At which biaxial strain in the (001) plane does the strain normal to the plane of Si5C3 (P-43m) reach −1.100 %, within 0.200 %? Calculations with PET-OMat-S in UPET 0.3.1 answer this. The available settings are -3, -1.5, +1.5 and +3 %. No others can be used.

First, a run at −1.5 %. It gives 1.003 %. The current result is too high. Because a crystal that is stretched in a plane usually gets thinner across it, the search turned to +1.5 %, which gave −1.046 %. The result lies within the tolerance. No further runs are needed.